Setting the band gap of TiSiC2 (P3m1) by pressure

For TiSiC2 (P3m1), the pressure is sought that brings the band gap to 1.98 eV, within 0.01 eV, using GLLB-SC calculations in GPAW 26.7.0. All calculations use structures previously relaxed with PBE. Calculations are available only at 0, 3, 6, 9 and 12 GPa.

Run one, at 0 GPa: 1.93 eV. Since the first run sat at the edge of the available settings and fell short of the target, the search can move in one direction only. 6 GPa comes next and yields 1.98 eV. This is within the tolerance, so the search ends.